The aim was to find the biaxial strain in the (100) plane for which the band gap of Si2GeN4 (Pm) equals 3.39 eV to within 0.02 eV. To this end, PBE calculations were run with VASP. Only the settings -1.5, -0.75, 0, +0.75 and +1.5 % can be used for the runs.

A first calculation was made at 0 %, yielding 3.47 eV. The first value lies above the target. To establish which way to proceed, a second run was carried out at +1.5 %. The result was 3.22 eV. According to a straight line through the last two runs, the target lies at about +0.48 %. The closest setting available, +0.75 %, gave 3.35 eV. The target of 3.39 eV is bracketed by the results for 0 % and +0.75 %, two neighbouring settings, yet it is not met within the tolerance by either. Of the two, +0.75 % comes closest, with 3.35 eV. If a straight line is drawn between the results, the target is reached at about +0.50 %.